### Searching crystals of three elements for a target longitudinal speed of sound

One candidate at a time, calculations with PET-OMat-S in UPET 0.3.1 determine the longitudinal speed of sound until one of 11 crystals of three elements gives 6.9 km/s within 0.1 km/s. Earlier calculations give the mean nearest-neighbour distance of each candidate, as the following table lists.

| candidate | mean nearest-neighbour distance (Å) |
|---|---|
| TiCrC2 (P4/mmm) | 2.1069 |
| WPN (P3m1) | 1.8480 |
| TaNbGa6 (P4/mmm) | 2.7071 |
| TaNbO4 (Cmmm) | 2.0356 |
| Hg5SeS4 (I-4m2) | 2.6121 |
| PdRuSi (P-62m) | 2.4234 |
| Mn2CoIr (C2/m) | 2.4813 |
| Mg6Te5Se (C2/m) | 2.8811 |
| La5As4P (Immm) | 3.0698 |
| NiPtW2 (Pmm2) | 2.7060 |
| Ta2AsP (Pc) | 2.5595 |

For crystals of three elements, earlier results link a larger mean nearest-neighbour distance to a lower longitudinal speed of sound in most cases. The choice of the next candidate follows this trend.

Mn2CoIr comes first and gives 4.8 km/s. The result falls short of the target. The search moves to a smaller mean nearest-neighbour distance and takes TaNbO4 (2.0356 Å), which gives 6.8 km/s. This crystal meets the target of 6.9 km/s, so no further candidate follows.